Question: at which share of Sn replaced by Ti does the maximum zone-centre vibration frequency of SnO2 (rutile) reach 788 cm⁻¹, within 3 cm⁻¹? Calculations with HSE06 in the unnamed code answer it. Only the settings 0, 25, 50, 75 and 100 % are available for runs.

A first run at 75 % yields 812 cm⁻¹. Since the value is too high and the direction is not yet known, the next run is at 25 %. It gives 786 cm⁻¹. This lies within the tolerance of the target, so no further run is needed. Total: two runs.